**The lattice parameter a of Al2B2AsN3 (R3m) as a function of the pressure**

We seek the pressure at which Al2B2AsN3 (R3m) has a lattice parameter a of 2.7506 Å. A deviation of 0.0007 Å is accepted. The lattice parameter a is calculated with PBE+D4, using CP2K. Only the settings 0, 1, 2 and 3 GPa can be computed. Values between them are not available.

We begin at 0 GPa. The result is 2.7552 Å. The current value is too high. We recall that pressure usually shortens the lattice parameters. This points to 1 GPa as the next setting, and the calculation gives 2.7504 Å. This lies within the tolerance of the target, so the search ends.